### Which pressure brings Sc2Ge2O7 (C2/m) to the wanted band gap

You wanted to know at which pressure Sc2Ge2O7 (C2/m) has a band gap of 4.62 eV, to within 0.02 eV. I ran PBEsol in VASP at several settings to find out. For the setting itself, the options are limited to 0, 3, 6 and 9 GPa.

At 0 GPa, the first result was 4.32 eV. After the first result came back too low at an end of the range, the search could only go one way. 6 GPa was next in line and returned 4.55 eV. The last two runs, joined by a straight line, point to roughly 7.8 GPa. I used 9 GPa, the closest available, and it gave 4.63 eV. With 4.63 eV at 9 GPa, the target of 4.62 eV is reached, in three runs altogether.